The question here is which of 10 crystals of space group Pmm2 has a Fermi velocity of 8.658 ×10⁵ m/s to within 0.300 ×10⁵ m/s. We calculate the Fermi velocity candidate by candidate with LDA, using FLEUR MaX-R8.1. We used structures that had previously been relaxed with PBE. Below, the candidates are listed together with their known mean atomic mass.

| candidate | mean atomic mass (u) |
|---|---|
| TlCdAg2 | 133 |
| GaInAsN | 68 |
| LiInTeO | 66 |
| InCdAg2 | 111 |
| FeCoNi2 | 58 |
| FeCoPd2 | 82 |
| CdAg2Pb | 134 |
| FeCo3 | 58 |
| Ni2SiGe | 55 |
| Ag2AuRu | 128 |

In earlier results for crystals of space group Pmm2, candidates with a higher mean atomic mass mostly also had a higher Fermi velocity, so we let the mean atomic mass steer the search.

For Ag2AuRu, the first candidate, we obtain 3.528 ×10⁵ m/s. This is too low, so we turn to a crystal with a higher mean atomic mass: CdAg2Pb, whose mean atomic mass is 134 u. It gives 8.657 ×10⁵ m/s. That result lies within the tolerance, which makes this crystal the one sought. The search took two runs in total.